**Finding the biaxial strain in the (001) plane that gives MnGe (P2_13) a target mean nearest-neighbour distance**

Task: find the biaxial strain in the (001) plane at which the mean nearest-neighbour distance of MnGe (P2_13) reaches 2.399 Å, within 0.001 Å. Each run calculates the mean nearest-neighbour distance with PBEsol in VASP. The available settings are -1.5, -0.75, 0, +0.75 and +1.5 %. Runs at other settings are not possible.

The search starts at 0 % with a result of 2.386 Å. So far the value is too low. Given that stretching a crystal usually moves its atoms apart, +0.75 % is run next and produces 2.393 Å.

The linear estimate from the last two runs is about +1.39 %. The next run uses the nearest available setting, +1.5 %, and gives 2.399 Å. The tolerance is met, which completes the search after three runs.